At which biaxial strain in the (0001) plane does the volume per atom of MgS (P3m1) come to 23.39 Å³, within 0.04 Å³? This is answered with PBE in the unnamed code. Values can be obtained at -1, 0, +1 and +2 %, but not in between.

Starting at 0 %, the value is 23.12 Å³. The next run uses +2 % and gives 23.67 Å³. This choice follows from the last result, which was too low, and from the fact that stretching a crystal usually gives it more volume. A straight line through the last two runs reaches the target at about +1.0 %. The nearest setting available is +1 %. It gives 23.39 Å³. With this, the target is reached. Three runs were needed in total.

All runs described above are collected in the following table. They appear in the order of calculation.

```
strain (%)  volume per atom (Å³)
0                          23.12
2                          23.67
1                          23.39
```